Picking a crystal by surface energy from films that contain tungsten

Target: a surface energy of 1.778 J/m² (tolerance 0.090 J/m²) among 9 films that contain tungsten. I run PBEsol in VASP 6.6.1 on one candidate after another.

The mean nearest-neighbour distance of every candidate is known from earlier calculations. I list them here.

```
candidate       crystal structure    film  mean nearest-neighbour distance (Å)
HfWCN(11-20)                 P3m1   5.9 Å                               2.0710
BaWO4(110)               I4_1/amd  11.3 Å                               1.9305
IrWO4(001)                 P2_1/c  10.4 Å                               1.8947
MgWO4(001)                   P2/c   4.9 Å                               1.8106
TaW6(10-10)                   R-3   6.8 Å                               2.6356
Ag2W3(010)                   Fmmm   8.9 Å                               2.6768
TaWMo(010)                   Fmm2   6.8 Å                               2.7115
WP2(100)                     C2/m  14.8 Å                               2.3969
TiAl5AgW2(010)               Fmm2  13.5 Å                               2.6170
```

Earlier results for films that contain tungsten show that those with a larger mean nearest-neighbour distance mostly have a higher surface energy. I use this to choose the next candidate. First candidate: BaWO4(110). Its surface energy comes out as 0.393 J/m². The result is too low. Next is TiAl5AgW2(010), with a mean nearest-neighbour distance of 2.6170 Å, which is larger. It gives 1.833 J/m². The search ends with TiAl5AgW2(010) at 1.833 J/m², in two runs.